Finding the biaxial strain in the (001) plane at which Sr2ZrSnO6 (I4/m) reaches a target density

For Sr2ZrSnO6 (I4/m), which biaxial strain in the (001) plane brings the density to 5.68 g/cm³, within 0.01 g/cm³? We calculate it with rigid-ion Morse, using LAMMPS. The settings we can actually compute are -0.75, 0, +0.75 and +1.5 %, and no others.

The first calculation is at +0.75 %, and it gives 5.75 g/cm³. We are too high at the moment. We know that stretching a crystal usually lowers its density. That points to +1.5 %, which gives 5.68 g/cm³. This is close enough to 5.68 g/cm³, within the tolerance. The search ends after two runs.